At which share of As replaced by P does the band gap of ZnAlAsS (R3m) reach 2.41 eV, within 0.06 eV? We answer this with HSE06 calculations in VASP 6.6.1. The crystal structures used here are relaxed beforehand with PBEsol. The workflow accepts only 0, 33.3, 66.7 and 100 % as settings, so the answer has to come from this list.

We begin with 33.3 %, which gives 2.53 eV.

This is too high, and one run does not show which way to go, so we try 0 % next. It gives 2.23 eV.

We find no setting that hits 2.41 eV. The results for 0 % and 33.3 % sit on either side of it, both outside the tolerance. Of the two, 33.3 % is closer, with 2.53 eV. A straight line through both results crosses 2.41 eV near 20 %.